Target: a minimum direct gap of 1.3 eV, within 0.1 eV. Candidates: 14 crystals of space group Amm2. Each is calculated with PBEsol in VASP, one at a time.

The table below lists the formation energy of each candidate from earlier calculations.

| candidate | formation energy (eV/atom) |
|---|---|
| Mg4Te2SeS | -1.03 |
| NaAgCl2 | -1.09 |
| MgZnCd2Te4 | -0.48 |
| Ba2ZrGeO6 | -2.86 |
| Zr2TiSn3O9 | -2.47 |
| Zr3SiO8 | -3.17 |
| AlGa3Sb4 | -0.11 |
| TlSbF8 | -2.03 |
| CsNaTa2O6 | -2.62 |
| Li8SiGeO8 | -2.25 |
| Hf3SnO8 | -3.13 |
| Na3TaNb2O9 | -2.63 |
| Be7HgTe2Se6 | -0.57 |
| Ga3InN4 | -0.42 |

For crystals of space group Amm2, a higher formation energy mostly goes with a smaller minimum direct gap. The choice of candidate follows this. First candidate: Hf3SnO8. Result: 3.1 eV. The result exceeds the target. We move to NaAgCl2, with a higher formation energy of -1.09 eV/atom, and get 2.0 eV. To bring the value down, a crystal with a higher formation energy is chosen. This is Ga3InN4 (-0.42 eV/atom), which gives 0.8 eV. A linear estimate from the last two results gives a formation energy of about -0.70 eV/atom. The closest remaining candidate is Be7HgTe2Se6 (-0.57 eV/atom), which gives 1.8 eV. The value is above the target, so we pick a higher formation energy. MgZnCd2Te4 has -0.48 eV/atom and gives 1.0 eV. The search ends without a match. Based on the results so far and the search rule, the wanted crystal should have a formation energy between -0.57 eV/atom and -0.48 eV/atom. No untried candidate falls in that range. The closest result was for MgZnCd2Te4, at 1.0 eV.